Strain along [010] under uniaxial stress as a handle on the transverse strain of CoB (Pnma)

At which strain along [010] under uniaxial stress does the transverse strain of CoB (Pnma) come to 0.38 %, within 0.08 %? Calculations with PBE in VASP 6.6.1 answer this. Runs can only be set up at the following settings: -2.4, -1.2, +1.2 and +2.4 %.

We start at +2.4 % and obtain -0.77 %.

So far the result is too low, and it is known that a crystal that is stretched in one direction usually shrinks across it. The search therefore continues with -1.2 % and obtains 0.42 %. That is close enough to 0.38 %: -1.2 % gives 0.42 %, and two runs were needed.